# Selection of a crystal from films with (010) faces by its ionisation energy

Sought: a crystal among 14 films with (010) faces whose ionisation energy is 5.87 eV, within 0.09 eV. The ionisation energy is obtained with HSE06@PBE in GPAW, for one candidate at a time. The structures used here were obtained beforehand by relaxation with PBEsol. The band gap of each candidate, known from earlier calculations, is listed in the following table.

| candidate | crystal structure | film | band gap (eV) |
|---|---|---|---|
| Si2GeN4(010) | P2_1/m | 6.0 Å | 2.958 |
| Ga4SbAsP2(010) | Cm | 6.0 Å | 0.721 |
| AgBi2S3Br(010) | P2_1/m | 6.0 Å | 1.737 |
| GaInAsP(010) | Cm | 4.1 Å | 2.288 |
| Al5As2P3(010) | Imm2 | 9.8 Å | 1.623 |
| Y2HfSiO7(010) | Cm | 13.8 Å | 5.486 |
| ZnBe2CdTe3Se(010) | Cm | 6.2 Å | 2.338 |
| HfSnO4(010) | – | 7 Å, O at the surface | 3.918 |
| MgCdSnO4(010) | – | 10 Å, Mg at the surface | 2.714 |
| LaSbO4(010) | Pbcn | 6.5 Å | 4.392 |
| MgSiP2(010) | Pna2_1 | 12.1 Å | 2.429 |
| SrSO3(010) | P2_1/m | 13.1 Å | 5.427 |
| Ga2InP3(010) | Imm2 | 5.9 Å | 0.817 |
| BaSeS(010) | Cc | 7.2 Å | 2.051 |

Earlier results for films with (010) faces show that those with a larger band gap mostly have a higher ionisation energy. This was used to guide the choice of candidates. The first candidate is AgBi2S3Br(010), and its ionisation energy comes out as 6.23 eV. Since the value is too high, a candidate with a smaller band gap is chosen. Al5As2P3(010) (1.623 eV) gives 6.06 eV. The last value lies above the target. Moving to a smaller band gap, Ga2InP3(010) (0.817 eV) is calculated, and 5.76 eV is obtained. The search was stopped after three runs. A band gap between 0.817 eV and 1.623 eV is expected for the wanted crystal, as inferred from the results collected and from the rule followed in the search. None of the candidates left untried lies in that interval. Of the crystals computed, Ga2InP3(010) came closest, with 5.76 eV.